Crystals of space group Pm screened by band gap

Target: a band gap of 2.206 eV within 0.200 eV. Candidates: 12 crystals of space group Pm. Calculations: HSE06, VASP 6.6.1, one at a time. The geometries used here come from a relaxation with r2SCAN. Known in advance, the mean atomic mass of every candidate:

| candidate | mean atomic mass (u) |
|---|---|
| In3Tl5C6 | 102.74 |
| Ti3GeO8 | 28.69 |
| Mg2ZnNiO4 | 29.58 |
| HfTiMo2N2 | 74.38 |
| TaNbP2 | 83.95 |
| Cd5Hg3Te8 | 136.54 |
| GaAl3N4 | 25.84 |
| Mg2ZnCdO4 | 36.30 |
| TaNbAs2 | 105.92 |
| HfTi3O8 | 37.51 |
| ZnCd3S4 | 66.36 |
| TaNbN2 | 75.47 |

Trend for crystals of space group Pm from earlier results: higher mean atomic mass, mostly smaller band gap. The candidates are chosen accordingly.

Starting with TaNbP2, the band gap comes out as 0.000 eV. Since the last result is too low, the next candidate has a lower mean atomic mass: HfTi3O8, at 37.51 u, giving 4.506 eV. The last two results, joined by a straight line, place the target near a mean atomic mass of 61.21 u. ZnCd3S4, with 66.36 u, comes nearest and gives 2.345 eV. The result matches the target 2.206 eV, so this is the crystal looked for. The search stops after three runs.